At which biaxial strain in the (100) plane does the mean nearest-neighbour distance of TiSn3Se8 (C2/m) reach 2.660 Å, within 0.002 Å? We answer this with r2SCAN+D3(BJ) calculations in VASP 6.6.1. The choice is limited to -1, 0, +1 and +2 %. A run at a setting in between is not possible.

We begin with 0 % and obtain 2.655 Å.

The last run gives a value that is too low. The next setting follows from the fact that stretching a crystal usually moves its atoms apart. It is +1 %, and it gives 2.663 Å.

So none of the available settings works. The results for the neighbours 0 % and +1 % enclose 2.660 Å, yet both lie outside the tolerance. The nearer one is +1 %, with 2.663 Å. A straight line through both results reaches 2.660 Å near +0.6 %.